**Searching among crystals of space group Ima2 for a given band gap**

Among 12 crystals of space group Ima2, we look for one whose band gap comes to 6.44 eV, allowing 0.30 eV. The band gap is obtained with r2SCAN in VASP 6.6.1, candidate by candidate. The crystal structures had been relaxed beforehand with PBEsol. The table below lists the mean atomic mass of each candidate, which is already known.

<table>
<tr><th>candidate</th><th>mean atomic mass (u)</th></tr>
<tr><td>NbAgSO2</td><td>53</td></tr>
<tr><td>Al3GaSbAs3</td><td>62</td></tr>
<tr><td>TiCrCuS4</td><td>42</td></tr>
<tr><td>CoPtB</td><td>88</td></tr>
<tr><td>ZrFePb</td><td>118</td></tr>
<tr><td>NbAg3Se4</td><td>92</td></tr>
<tr><td>GeSnN2</td><td>55</td></tr>
<tr><td>GaB3SbAs3</td><td>56</td></tr>
<tr><td>CO2</td><td>15</td></tr>
<tr><td>CoNiB</td><td>43</td></tr>
<tr><td>GeO2</td><td>35</td></tr>
<tr><td>SiO2</td><td>20</td></tr>
</table>

For crystals of space group Ima2, earlier results link a higher mean atomic mass to a smaller band gap in most cases. The choice of the next candidate follows this rule. We begin with GeSnN2, which gives 0.80 eV. This is too low, so a crystal with a lower mean atomic mass comes next: CO2, with 15 u. It gives 7.82 eV. Drawing a straight line through the last two points, one expects the target at a mean atomic mass of roughly 23 u. The nearest remaining crystal is SiO2, with 20 u, which yields 6.41 eV. Here the target of 6.44 eV is met, and the crystal in question has been found after three runs.